# Screening of crystals of three elements for a specified effective electron mass

This memo sets out a search among 15 crystals of three elements for an effective electron mass of 1.44 mₑ within 0.05 mₑ, calculating one candidate at a time with LDA in CP2K. The geometries used here are those obtained from an earlier relaxation with PBEsol.

For each candidate, the minimum direct gap from previous calculations is tabulated below.

| candidate | minimum direct gap (eV) |
|---|---|
| Sc3GaN4 (R-3m) | 1.448 |
| Na4HgP2 (R-3m) | 0.972 |
| ScGaO3 (C2/c) | 2.791 |
| Al3In2P5 (R3m) | 1.386 |
| In2CdS4 (spinel) | 1.057 |
| InAsO4 (P3_121) | 2.355 |
| Ge3Sn3N8 (Pm) | 0.929 |
| LaP3O8 (Cm) | 4.564 |
| Y3InN4 (I4/mmm) | 0.752 |
| Mg2Hg3Te5 (Imm2) | 0.315 |
| CsRb3Se6 (Cm) | 0.825 |
| AlGaO3 (R3c) | 3.884 |
| MgIn2S4 (spinel) | 1.601 |
| LaSb3O8 (Cm) | 2.062 |
| Ca2Zn3O5 (R3m) | 1.226 |

Among crystals of three elements, a larger minimum direct gap has generally gone with a larger effective electron mass in earlier results, and the search is steered accordingly.

MgIn2S4 was calculated first and gives 0.15 mₑ. The value falls short of the target. We therefore moved to AlGaO3, whose minimum direct gap is larger at 3.884 eV, and obtained 0.33 mₑ. Next comes LaP3O8, chosen for its larger minimum direct gap of 4.564 eV because the last result was too low, and it yields 1.46 mₑ. The result lies within tolerance of the target of 1.44 mₑ, so the search closes with this crystal.